The question is which strain along [001] under uniaxial stress brings the mean nearest-neighbour distance of Ir3Ge7 (Im-3m) to 2.5388 Å, within 0.0004 Å. Calculations with PET-MAD-S 1.6 in UPET answer it. The available settings are -1, -0.5, 0, +0.5 and +1 %. No others can be run.

Starting at 0 % yields 2.5412 Å. So far the result is too high. Since stretching a crystal usually moves its atoms apart, the next setting is -0.5 %. It gave 2.5390 Å. This meets the target of 2.5388 Å within the tolerance. The search stops after two runs.